# Locating a target shear modulus within a set of crystals that contain aluminium

We sought which of 10 crystals that contain aluminium has a shear modulus of 23 GPa, within 3 GPa, calculating the shear modulus one candidate at a time with PET-OMat-S in UPET 0.3.1.

For each candidate, the table below gives the formation energy obtained in earlier calculations.

| candidate | structure | formation energy (eV/atom) |
|---|---|---|
| Al2Au | CdI2 type | -0.22 |
| AlGa4P4N | R3m | -0.39 |
| AlIn2As3 | P-3m1 | -0.08 |
| AlCoRu | Cmcm | -0.20 |
| SrZrAl8 | C2/m | -0.14 |
| SrCaAl7Ge | P4mm | -0.24 |
| Sr2Al5Ga3 | P2 | -0.31 |
| Ti3NbAl6Ni2 | P2/m | -0.45 |
| YAlIn2N4 | C2/m | -0.50 |
| V2AlN | P6_3/mmc | -0.81 |

In earlier results for crystals that contain aluminium, crystals with a higher formation energy mostly had a lower shear modulus, which guides the selection here. The first candidate is Ti3NbAl6Ni2, with a calculated shear modulus of 56 GPa. Being too high, this led us to a candidate with a higher formation energy, namely Al2Au (-0.22 eV/atom), for which the calculation gives 41 GPa. With the result above the target, we turned to AlIn2As3, whose formation energy of -0.08 eV/atom is higher, and found 21 GPa. This matches the target of 23 GPa within the tolerance, so this crystal is the one in question.